Maximum zone-centre phonon frequency without LO shift among crystals that contain selenium

Here the candidates are 9 crystals that contain selenium, and the target is a maximum zone-centre phonon frequency without LO shift of 182.9 cm⁻¹ within 8.0 cm⁻¹. We compute it with SevenNet-l3i5+D3(BJ) in SevenNet for one crystal at a time. For each candidate we already have the mean atomic mass, which is shown here.

```
candidate,structure,mean atomic mass (u)
ZnHgSe2,P6_3mc,105.98
NaLiTa2Se6,R32,86.57
Ga4Se3S,P3m1,68.48
Al2Ga6TeSe7,P3m1,72.04
KNbSe3,R3m,73.78
In4Se3S,P3m1,91.03
In2TeSe,P6_3mc,109.05
Cd3HgTe2Se2,P3m1,118.87
Al4Se3S,P3m1,47.11
```

Earlier results for crystals that contain selenium show that those with a higher mean atomic mass mostly have a lower maximum zone-centre phonon frequency without LO shift. We use this to decide which candidate to try next.

We start with In2TeSe and obtain 199.6 cm⁻¹.

That is too high, so the next candidate has a higher mean atomic mass: Cd3HgTe2Se2, with 118.87 u. It gives 182.3 cm⁻¹.

We have found the crystal we were looking for, after two runs.